The objective was a minimum direct gap of 1.04 eV (tolerance 0.01 eV) for TeSe5 (C2), adjusted through the thickness of a film with (100) faces. Runs were done in GPAW 26.7.0 with HSE06@PBE. Before these calculations, all structures were relaxed with PBEsol. No runs could be made outside the settings 5.3, 10.5, 15.8 and 21.1 Å.

At 10.5 Å, the initial run yielded 1.50 eV. This was too high. With only one run, the direction was not yet known, so a second run was made at 5.3 Å. It gave 1.52 eV. Reversing direction after the wrong step, a run at 15.8 Å yielded 1.06 eV. The step had not gone far enough. Going on to 21.1 Å gave 1.03 eV. The result met the target of 1.04 eV within the tolerance, so no further runs were made.